The search covers 9 gallium-doped crystals that contain germanium, with the goal of a substitution energy of -0.274 eV within 0.060 eV. One candidate at a time is calculated with HSE06, run in the unnamed plane-wave code. The change in volume per atom of each candidate is already known from earlier calculations and is listed in the table below.

| candidate | crystal structure | defect | change in volume (%) |
|---|---|---|---|
| Ti4Co7Ge6 | Im-3m | Ga-doped, cell of 34 atoms | 0.016 |
| CuAgHgGeTe4 | I-4 | Ga-doped, cell of 32 atoms | -0.121 |
| Ti10Si3Ge3 | P-62m | Ga-doped, cell of 32 atoms | 0.582 |
| ZnAg2GeTe4 | I-4 | Ga-doped, cell of 32 atoms | -0.368 |
| ZnGeO3 | R3c | Ga-doped, cell of 40 atoms | 2.023 |
| Hf2Ge | I4/mcm | Ga-doped, cell of 24 atoms | 0.348 |
| TaGe2 | P6_222 | Ga-doped, cell of 27 atoms | -0.083 |
| Cu2GeSe2S | Imm2 | Ga-doped, cell of 30 atoms | -0.355 |
| CaNiGe | P4/nmm | Ga-doped, cell of 24 atoms | 0.722 |

The search is guided by a trend seen in earlier results for gallium-doped crystals that contain germanium, where a larger change in volume per atom mostly comes with a higher substitution energy.

1. For Ga-doped CaNiGe, the first candidate, the result is 0.293 eV.
2. The value is above the target. The next candidate therefore has a smaller change in volume per atom: Ga-doped Ti4Co7Ge6, at 0.016 %, gives -0.033 eV.
3. Since the last result is too high, Ga-doped Cu2GeSe2S is chosen next for its smaller change in volume per atom of -0.355 %. The calculation gives -0.982 eV.
4. A straight line through the last two results puts the target at a change in volume per atom of about -0.078 %. Of the candidates left, Ga-doped TaGe2 (-0.083 %) comes nearest, and it gave -0.259 eV.

This crystal meets the requirement, and the search is complete after four runs.